The Young's modulus of 11 crystals of three elements is calculated one candidate at a time, with PBEsol in SIESTA 5.4.2, until one comes within 4 GPa of 59 GPa.

The candidates and their volumes per atom, taken from earlier calculations, are as follows.

```
candidate,volume per atom (Å³)
Li3VO4 (I-42m),10.688
RbLi2Sb (Heusler),24.862
Ge3Se2S (Immm),21.282
La3AlGe (Pm-3m),36.003
CaCuSe2 (P4/mmm),22.610
AlIn2P3 (I-4m2),23.984
Li3TlTe3 (Pm-3m),30.308
AlInF6 (R-3),12.067
Ba2PI (R-3m),38.866
MgHg2Te3 (P3m1),34.463
TiCoCu2 (Pmmm),11.822
```

For crystals of three elements, a larger volume per atom has in earlier results usually been accompanied by a lower Young's modulus. The next candidate was selected accordingly.

Starting with Li3VO4, the calculated value is 86 GPa. This result is too high, so a crystal with a larger volume per atom is taken next: Ge3Se2S, with 21.282 Å³. It gives 122 GPa. Ge3Se2S does not follow the rule of thumb, as its result lies further from the target. Factors other than the volume per atom thus contribute. The search proceeds. To lower the result, a candidate with a larger volume per atom is selected: La3AlGe (36.003 Å³), giving 58 GPa. As the result lies within the tolerance, the search ended with this crystal.